### Searching crystals of four elements for a set shear modulus

The task was to find, among 12 crystals of four elements, one whose shear modulus was 65 GPa within 2 GPa. Candidates were calculated one at a time with SevenNet-l3i5 in SevenNet 0.13.0.

Each candidate's volume per atom, taken from earlier calculations, is given in the table.

```
candidate    structure  volume per atom (Å³)
Ga4SbAsP2          I-4                  23.5
CuAgGeTe3           Cm                  29.9
La2MnSiO6          P-1                  12.0
LuYZrTa           Pmm2                  24.8
In5SbAs3P          R3m                  30.4
Al4CSN2          I-42m                  12.7
Sc2NbCoO6         C2/m                  12.5
NbIr2RuO8         Imm2                  11.3
ZrHfCO            P3m1                  12.8
Na2TaNbO6           Pm                  12.9
Al3FeCo2Ni2       I4mm                  11.9
GaIn3Sb2As2        R3m                  31.5
```

In earlier results for crystals of four elements, the shear modulus was mostly lower when the volume per atom was larger. The candidates were chosen with this in mind.

For the first candidate, In5SbAs3P, the shear modulus came out as 20 GPa. The value fell short of the target, so we moved to a smaller volume per atom and took Al3FeCo2Ni2 (11.9 Å³), which gave 57 GPa. To bring the value up, we picked NbIr2RuO8, with a smaller volume per atom of 11.3 Å³, and obtained 65 GPa. This was the crystal the search had been looking for, found after three runs.